# Finding a crystal with a chosen minimum direct gap among crystals of space group Pna2_1

The task is to find, among 9 crystals of space group Pna2_1, one whose minimum direct gap is 6.0 eV to within 0.1 eV. Each candidate is calculated in turn with r2SCAN in VASP. Before starting, it helps to look at what is already known. The volume per atom of each candidate has been calculated before and is given below.

```
candidate	volume per atom (Å³)
ScInN2	15.0
CdTiO3	11.1
LiInSe2	26.4
BeSiN2	8.4
MnSiN2	10.7
AlAgO2	12.7
MgSiN2	10.6
MgGeN2	11.7
ScAlN2	12.2
```

For crystals of space group Pna2_1, earlier results give a useful rule: the volume per atom and the minimum direct gap mostly move in opposite directions, so a larger volume per atom points to a smaller minimum direct gap. We let this guide the search.

We start with MgSiN2. Its minimum direct gap is 5.2 eV. To bring the result up, we pick a crystal with a smaller volume per atom, namely BeSiN2 at 8.4 Å³. The calculation gives 6.0 eV. So this crystal fits the target within the tolerance, and we stop here.